At which thickness of a film with (0001) faces does VSi2 (P6_422) reach a surface energy of 2.166 J/m², within 0.005 J/m²? PBE calculations in VASP answer this. Only the settings 4.2, 6.4, 8.5 and 10.6 Å are available for runs.

First, at 4.2 Å, the result is 2.016 J/m². With the extreme setting the value is too low, which leaves settings on one side only. 8.5 Å comes next and gives 2.151 J/m².

Going on in the same direction, the run at 10.6 Å gives 2.164 J/m². This is within the tolerance of the target, so the search ends.